**Finding the biaxial strain in the (001) plane at which ZnBe5O6 (Cm) has a desired density**

To establish the biaxial strain in the (001) plane at which the density of ZnBe5O6 (Cm) equaled 3.803 g/cm³ to within 0.008 g/cm³, a series of SevenNet-0+D3(BJ) calculations was run in SevenNet. Only the settings -1, 0, +1 and +2 % were available for the calculations.

The starting point was 0 %, with a result of 3.745 g/cm³.

The next step followed from the fact that stretching a crystal usually lowers its density. Given that the value so far was too low, −1 % was evaluated and produced 3.799 g/cm³. This met the target of 3.803 g/cm³ within the tolerance, completing the search after two runs.